**Locating the strain along [001] under uniaxial stress at which CrCoGe2 (P2_1) attains a given density**

At which strain along [001] under uniaxial stress does the density of CrCoGe2 (P2_1) come to 8.220 g/cm³, within 0.005 g/cm³? This was determined from PBE calculations performed in VASP 6.6.1. Runs are available at -3, -2, -1 and 0 % and at no other settings.

The search started at -1 %, where the value obtained was 8.162 g/cm³. The value obtained so far was too low. Since stretching a crystal usually lowers its density, the next run used -3 %, which gave 8.222 g/cm³. With this value inside the tolerance, the search was concluded.